## AlGa2Sb3 (I-4m2): search over biaxial strain in the (001) plane for a target density

Goal: a density of 5.007 g/cm³ (within 0.009 g/cm³) for AlGa2Sb3 (I-4m2), to be reached by adjusting the biaxial strain in the (001) plane. All runs used MACE-MPA-0 in MACE. We could run the calculations at -3, -2, -1 and 0 %, and at no other settings.

A first calculation at −1 % gave 4.980 g/cm³.
So far the result was too low. It is known that stretching a crystal usually lowers its density. On that basis −2 % was chosen next. It gave 5.027 g/cm³.
No setting met the target of 5.007 g/cm³. The neighbouring settings −2 % and −1 % bracketed it, but neither result was within the tolerance. The closest was −2 %, with 5.027 g/cm³. A straight line between the two results reached the target at about −1.6 %.